We look for the pressure at which Nb2Pb4O9 (P-3m1) has a lattice parameter a of 5.836 Å. A deviation of up to 0.008 Å is accepted. Each run is a PBE calculation with VASP. Runs are only possible at 0, 2, 4 and 8 GPa.

Starting point: 0 GPa. This gives 5.884 Å. So far the result is too high. From physics, pressure usually shortens the lattice parameters. The next setting is chosen on the side this points to. 2 GPa gives 5.839 Å. The result falls within the tolerance. The search is done, with two runs in total.